Matching a target effective electron mass among crystals of three elements

Among 9 crystals of three elements, one with an effective electron mass of 0.50 mₑ, within 0.02 mₑ, was sought. Candidates were calculated one after another with MS2, using VASP.

The minimum direct gap of each candidate, known from earlier calculations, was as follows.

```
candidate,structure,minimum direct gap (eV)
BaZrO3,cubic perovskite,3.741
LiNbS3,R3c,1.074
WSnO5,Cc,1.681
Mg2SiO4,spinel,5.572
CsSnCl3,cubic perovskite,0.839
ScInN2,P4/mmm,1.030
CsGeCl3,cubic perovskite,1.005
CsPbCl3,cubic perovskite,2.219
YAlO3,P3m1,3.400
```

Among crystals of three elements, a larger minimum direct gap had mostly gone with a larger effective electron mass in earlier results. The choice was guided by this. For the first candidate, CsGeCl3, the result was 0.18 mₑ. The result was too low, so a crystal with a larger minimum direct gap was taken next: CsPbCl3, whose minimum direct gap is 2.219 eV. It gave 0.28 mₑ. Too low. The search moved to a larger minimum direct gap and chose BaZrO3, at 3.741 eV, which gave 0.50 mₑ. This was the crystal sought, and the search ended after three runs.